So, for YSc3AlN5 (Cm): which biaxial strain in the (010) plane brings its volume per atom to 11.221 Å³, to within 0.020 Å³? We'll work it out with PBEsol, using GPAW. We can only run it at -1, -0.5, 0, +0.5 and +1 %, so those are the settings to pick from.

We start at -1 % and get 11.180 Å³. We know that stretching a crystal usually gives it more volume. With the current value too low, the sensible next step is 0 %, and that gives 11.336 Å³. The target lies between the results at -1 % and 0 %, so we try -0.5 %, which sits between them. It gives 11.258 Å³. The target of 11.221 Å³ lies between the results for -1 % and -0.5 %, which are neighbouring settings, but neither one is within the tolerance. The closer of the two is -0.5 %, at 11.258 Å³. A straight line between the two results would hit the target at about -0.74 %.